The question here is the biaxial strain in its plane at which ZrSnTe2Se2 (single layer) attains a mean nearest-neighbour distance of 2.7980 Å, within 0.0010 Å, and it is answered by calculations with PBE in VASP. Runs could be performed at -1.2, 0, +1.2 and +2.4 % and at no other settings.

The first run, at 0 %, gives 2.7896 Å. Here the value was too low, and stretching a crystal usually moves its atoms apart. The next setting chosen on that basis was +2.4 %, giving 2.8077 Å. By a linear estimate from the last two runs, the target lies at about +1.1 %. At +1.2 %, the nearest setting available, the value is 2.7986 Å. Since this is within the tolerance of the target value, the search was complete after three runs.